Task: find which of 9 crystals of four elements has a formation energy of −0.45 eV/atom, within 0.08 eV/atom. The formation energy is calculated for one candidate at a time with MACE-MPA-0 in MACE 0.3.16. From earlier calculations, the candidates have the following values of mean nearest-neighbour distance:

| candidate | mean nearest-neighbour distance (Å) |
|---|---|
| Cs2GaAgCl6 (P-3m1) | 2.6984 |
| Co2NiPt5Si8 (Cm) | 2.3397 |
| Ta2V2CN3 (Fmm2) | 2.1331 |
| Li2PtOsO6 (R-3) | 1.9432 |
| TiSiSn2O8 (P-1) | 1.8863 |
| ScInCu2O4 (P-3m1) | 1.9332 |
| Al2Ni2CuRu (P-4m2) | 2.4620 |
| AlSb3As2P2 (Pm) | 2.5591 |
| CoIrAsP (Pmm2) | 2.3823 |

For crystals of four elements, the formation energy is mostly higher where the mean nearest-neighbour distance is larger, according to earlier results. The next candidate is chosen on this basis.

The search starts with ScInCu2O4, whose formation energy comes out as −1.89 eV/atom. Since the value is too low, the next candidate is CoIrAsP, whose mean nearest-neighbour distance is larger (2.3823 Å). Result: −0.24 eV/atom. A straight line through the last two results puts the target at a mean nearest-neighbour distance of about 2.3251 Å. Of the remaining candidates, Co2NiPt5Si8 comes nearest (2.3397 Å) and gives −0.64 eV/atom. After three runs, the search stops with no crystal found. The results and the guiding rule place the required mean nearest-neighbour distance between 2.3397 Å and 2.3823 Å. None of the remaining candidates lies there, and the nearest value obtained is −0.64 eV/atom, for Co2NiPt5Si8.